The task is to find the pressure at which YS (rock salt) has a mean nearest-neighbour distance of 2.7486 Å, to within 0.0007 Å. The calculations use r2SCAN in VASP 6.6.1. Only the following settings are available for runs: 0, 0.5, 1 and 1.5 GPa.

At 0 GPa, the starting point, the result is 2.7616 Å. Here pressure usually brings the atoms closer together. With the value so far too high, that places the next run at 0.5 GPa, and the result there is 2.7571 Å. The linear estimate from the last two runs is about 1.44 GPa. The nearest setting we can use is 1.5 GPa, and it yields 2.7483 Å. That is within the tolerance, and the search is complete.

For reference, all runs are collected in the following table in the order they were made.

```
pressure (GPa)  mean nearest-neighbour distance (Å)
0                                            2.7616
0.5                                          2.7571
1.5                                          2.7483
```